This memo tracks a search through 10 crystals of space group I4_1md for a Debye temperature of 398.66 K, within 10.00 K. Each candidate is run separately with PET-OMat-S in UPET.

We already have the mean nearest-neighbour distance of every candidate from earlier calculations. The table sums it up.

```json
[
  {"candidate": "YRhAs", "mean nearest-neighbour distance (Å)": 2.636},
  {"candidate": "NbAs", "mean nearest-neighbour distance (Å)": 2.636},
  {"candidate": "B2TeS2", "mean nearest-neighbour distance (Å)": 2.006},
  {"candidate": "WP", "mean nearest-neighbour distance (Å)": 2.469},
  {"candidate": "TiMoC", "mean nearest-neighbour distance (Å)": 2.057},
  {"candidate": "Al2TeS2", "mean nearest-neighbour distance (Å)": 2.354},
  {"candidate": "TaNbO4", "mean nearest-neighbour distance (Å)": 2.024},
  {"candidate": "TiNbO4", "mean nearest-neighbour distance (Å)": 1.995},
  {"candidate": "HfVO4", "mean nearest-neighbour distance (Å)": 1.971},
  {"candidate": "NbVO4", "mean nearest-neighbour distance (Å)": 1.994}
]
```

Earlier work on crystals of space group I4_1md gives a useful rule of thumb: larger mean nearest-neighbour distance, mostly lower Debye temperature. That is what steers the next pick.

We start with YRhAs. Its Debye temperature is 236.20 K. Too low. Next is Al2TeS2, whose mean nearest-neighbour distance is smaller at 2.354 Å, and it gives 260.37 K. The result is below target, so a smaller mean nearest-neighbour distance is called for. TiMoC has 2.057 Å and comes out at 403.23 K. The search is done, since this crystal is the match. Total: three runs.